The pressure is sought at which CaTe (rock salt) has an isotopically pure lattice thermal conductivity at 300 K of 15 W/(m K) within 2 W/(m K). Each run is a PBEsol calculation in VASP 6.6.1. The choice of setting is restricted to 0, 2, 4, 6 and 8 GPa.

First run: 6 GPa, with 37 W/(m K).

Too high, with no direction known from one run. A second run at 4 GPa gives 25 W/(m K).

A straight line through the last two runs reaches the target at about 2.3 GPa. The nearest available setting, 2 GPa, gives 16 W/(m K).

This meets the target within the tolerance, and no further runs are needed.